## Adjustment of share of Mo replaced by Ta to meet a distance to the site's neighbours specification for Mo (bcc)

Question: at which share of Mo replaced by Ta does the distance to the site's neighbours of Mo (bcc) reach 2.7410 Å, within 0.0006 Å? Calculations with EAM in LAMMPS 22 Jul 2025 are used to answer it. Only the following settings can be checked: 0, 3.12, 6.25 and 12.5 %.

Starting at 3.12 % yields 2.7332 Å.

A second point is needed to find the direction, as the value is too low. At 6.25 % it is 2.7376 Å.

The trend is right but the step was too small, so 12.5 % was tried next, giving 2.7407 Å.

Since this is within tolerance, the search ends after three runs.

The table below gives every run from this memo, in order of execution.

| share replaced (%) | mean distance to neighbours (Å) |
|---|---|
| 3.12 | 2.7332 |
| 6.25 | 2.7376 |
| 12.5 | 2.7407 |